# Finding a target degree of spin polarisation near the Fermi level among crystals of space group Cmmm

The question was which of 15 crystals of space group Cmmm had a degree of spin polarisation near the Fermi level of 34.57 %, within 3.00 %. We calculated the degree of spin polarisation near the Fermi level one candidate at a time, with PBE in the unnamed code.

We started from earlier results. The table gives the mean nearest-neighbour distance for each candidate.

\begin{tabular}{lr}
\hline
candidate & mean nearest-neighbour distance (Å) \\
\hline
FeNiH4 & 1.6631 \\
MnFe3 & 2.4390 \\
CoNi3O4 & 2.1026 \\
NiCuF4 & 2.0127 \\
TiVO4 & 1.9338 \\
MnRu3 & 2.5732 \\
MnCrO4 & 1.8950 \\
NbCrO4 & 1.9934 \\
Mn2AlB2 & 2.0065 \\
TaMn & 2.5686 \\
Fe3Co & 2.4554 \\
Fe5Co & 2.4556 \\
Cu2AgF4 & 2.0409 \\
Fe4Ni3Pt & 2.5223 \\
NbRuO4 & 2.0144 \\
\hline
\end{tabular}

For crystals of space group Cmmm, earlier data linked mean nearest-neighbour distance and degree of spin polarisation near the Fermi level. A larger mean nearest-neighbour distance mostly came with a lower degree of spin polarisation near the Fermi level. That guided which candidate we tried.

A first calculation on NbCrO4 gave a degree of spin polarisation near the Fermi level of 92.77 %.

The result was above the target. We chose Fe4Ni3Pt, whose mean nearest-neighbour distance was larger at 2.5223 Å. It gave 46.07 %.

Too high. The next candidate needed a larger mean nearest-neighbour distance. MnRu3 had 2.5732 Å and gave 11.33 %.

Below the target. A crystal with a smaller mean nearest-neighbour distance was needed. We took TaMn (2.5686 Å), which gave 35.95 %.

The crystal matched the target. We stopped here.